Search over share of Ti replaced by Hf for a target mean nearest-neighbour distance in TiO2 (I4_1/amd)

The aim here is to find the share of Ti replaced by Hf at which the mean nearest-neighbour distance of TiO2 (I4_1/amd) reaches 2.0220 Å within 0.0060 Å, using MACE-MPA-0 calculations in MACE. Runs are available at 0, 25, 50, 75 and 100 % and at no other settings, which means the setting in question can only be one of these.

The first run, at 0 %, gives 1.9578 Å. The first run sat at one end of the available settings, and its value came out too low. That left settings on one side only, so the search moved to 50 %, which gave 2.0033 Å.

From a straight line through the last two runs, the target should be reached at about 71 %. The next run is therefore made at 75 %, the nearest setting available, and gives 2.0214 Å. Since the value is within the tolerance, the search ends at this run, having used three runs in total.